You wanted to know at which biaxial strain in the (10-10) plane ScFeGe (P-62m) has a maximum atomic spin moment of 1.62 μB, to within 0.01 μB. I ran LDA in GPAW at several settings to find out. All structures had been relaxed beforehand with PBE. Only -1, -0.5, 0, +0.5 and +1 % are available as settings for these runs.

First I tried 0 % and got 1.65 μB. Too high, but with only one run I couldn't tell which way to move. A second run at −1 % gave 1.58 μB. A linear estimate from the last two runs gives about −0.43 %. Running at −0.5 %, the nearest setting available, gave 1.62 μB. That meets the target: at −0.5 %, the value is 1.62 μB. It took three runs.